The aim is to find which of 15 crystals that contain nitrogen has a formation energy of 1.2706 eV/atom, within 0.0600 eV/atom. The formation energy is calculated for one candidate at a time with RPA@r2SCAN in VASP 6.6.1. Structural relaxation preceded these calculations and was performed with r2SCAN+rVV10. The candidates and their known mean atomic mass are listed below.

| candidate | structure | mean atomic mass (u) |
|---|---|---|
| GaB5N6 | P-62m | 17 |
| BN | P6_3/mmc | 12 |
| B6P5N | P-62m | 19 |
| AlBN2 | P-6m2 | 16 |
| BN | wurtzite | 12 |
| B4P3N | Imm2 | 19 |
| B2PN | Amm2 | 17 |
| B3PN2 | Cmcm | 15 |
| B4PN3 | Imm2 | 15 |
| Al2PN | Amm2 | 25 |
| BN | Fmm2 | 12 |
| GaBN2 | P-6m2 | 27 |
| InBN2 | P-6m2 | 38 |
| GaBN2 | Amm2 | 27 |
| GaB2N3 | Amm2 | 22 |

Among crystals that contain nitrogen, earlier calculations indicate that those with a higher mean atomic mass generally also have a higher formation energy, and the selection was made on this basis. The search begins with B4P3N, which gives -0.1744 eV/atom. To raise the result, a candidate with a higher mean atomic mass is selected: GaBN2 (P-6m2) (27 u), giving 0.1058 eV/atom. The result lies below the target, so InBN2, whose mean atomic mass is higher at 38 u, is calculated next. It yields 1.2307 eV/atom. This crystal is therefore the one sought.